Which of 12 crystals of space group P4/mmm has a Debye temperature of 327.23 K, within 10.00 K? The Debye temperature is calculated with PBEsol in Quantum ESPRESSO, one candidate at a time.

Table: volume per atom for each candidate, taken from earlier calculations.

```
candidate  volume per atom (Å³)
ZrInN2                    12.43
SrCa2SbN                  23.84
ScZrN2                    11.44
Al2CuRh                   13.04
La2SbP                    30.27
LaScAs2                   24.63
TiRu6W                    13.85
PtIr                      14.51
SrCa2AsN                  22.44
Al2Ir                     16.84
Na2ClF                    17.90
ZrHfC2                    12.48
```

Earlier results hold a useful trend for crystals of space group P4/mmm. Their Debye temperatures mostly fall as their volumes per atom rise, so a larger volume per atom points to a lower Debye temperature, and this guides the choice. The first candidate is La2SbP, with a Debye temperature of 267.16 K. Too low, so we move to a smaller volume per atom. For LaScAs2, with 24.63 Å³, the result is 322.92 K. That meets the tolerance. The search ends here after two runs.